For Ge3Sn2Se5 (C2/m), the volume per atom is to be brought to 23.608 Å³, within 0.050 Å³, by choice of biaxial strain in the (001) plane. Each run is a calculation with PET-OMAD-S in UPET. The calculations are restricted to the settings -2, -1, 0, +1 and +2 %.

A first calculation at +2 % returns 23.876 Å³.

The value so far is too high. Since stretching a crystal usually gives it more volume, the next run uses +1 %. It gives 23.613 Å³. This meets the target 23.608 Å³ within the tolerance. The search ends, having taken two runs.